This search goes through 10 crystals that contain hafnium to find a minimum direct gap of 0.7 eV within 0.1 eV. The calculations use PBEsol in CP2K, one candidate at a time. Earlier calculations provide the formation energy for every candidate. The following table collects these values.

| candidate | structure | formation energy (eV/atom) |
|---|---|---|
| Hf2As2S | P-3m1 | −0.816 |
| HfSi5N8 | R-3m | −1.110 |
| HfGeO3 | cubic perovskite | −2.322 |
| HfNbNO3 | P2_1 | −2.773 |
| Ba2SrHf3O9 | P4/mmm | −3.524 |
| HfSi2O6 | C222 | −3.050 |
| Cs4HfGeCl12 | R-3m | −1.846 |
| SrHfO3 | Pnma | −3.544 |
| HfC | P3m1 | −0.435 |
| ZrHf3O8 | C222 | −3.621 |

We rely on a trend found in earlier results for crystals that contain hafnium. A higher formation energy there mostly comes with a smaller minimum direct gap. This trend informs which candidate to try.

The search starts with HfSi5N8, which gives 1.8 eV.

Too high a result calls for a higher formation energy. The candidate HfC, at −0.435 eV/atom, gives 0.7 eV.

The crystal therefore meets the target. No further candidates were examined.